## Search among crystals of space group I-4m2 for a given shear modulus

Which of 11 crystals of space group I-4m2 has a shear modulus of 60.1 GPa, within 2.0 GPa? This was determined by calculating the shear modulus of one candidate at a time in SevenNet 0.13.0 with SevenNet-0.

Values of formation energy known from earlier calculations are listed below for each candidate:

| candidate | formation energy (eV/atom) |
|---|---|
| ZrTi2NbO8 | -2.87 |
| YScP2O8 | -2.99 |
| HfCoPtSi2 | -0.79 |
| In3Sb2P | -0.11 |
| Be4CdS5 | -0.93 |
| GaIn4Bi3As2 | -0.06 |
| In2BAs2P | 0.03 |
| Sc2GeTe4 | -0.85 |
| CaMnIrP2 | -0.84 |
| ZrCoNiSi2 | -0.82 |
| LaNbSi2O8 | -2.78 |

The choice was guided by a trend seen in earlier results for crystals of space group I-4m2: a higher formation energy mostly comes with a lower shear modulus.

The search begins with LaNbSi2O8. Its shear modulus comes out as 53.7 GPa.

To bring the result up, YScP2O8 was tried, having a lower formation energy of -2.99 eV/atom. It gives 60.5 GPa.

The search therefore stops here, since this is the crystal that was sought.